### The pressure required for a target volume per atom of ScAgF4 (P4/mmm)

Calculations with PET-OMat-S in UPET are used to find the pressure that brings the volume per atom of ScAgF4 (P4/mmm) to 17.3 Å³, within 0.2 Å³. Calculations are available only at the following settings: 0, 4, 8 and 16 GPa.

A first run is made at 8 GPa. It gives 15.7 Å³. The value so far is too low. Since pressure lowers the volume per atom, the next run uses 4 GPa, which gives 16.6 Å³. The last two runs, joined by a straight line, meet the target at about 0.9 GPa. The run at 0 GPa, the nearest available, gives 17.8 Å³. Between the adjacent settings 0 GPa and 4 GPa the result passes through 17.3 Å³, but neither setting gives a value within the tolerance. The best available choice is 0 GPa, at 17.8 Å³. The target would be reached at about 1.7 GPa on a straight line between the two results.

The following table gives every run in order of execution.

| pressure (GPa) | volume per atom (Å³) |
|---|---|
| 8 | 15.7 |
| 4 | 16.6 |
| 0 | 17.8 |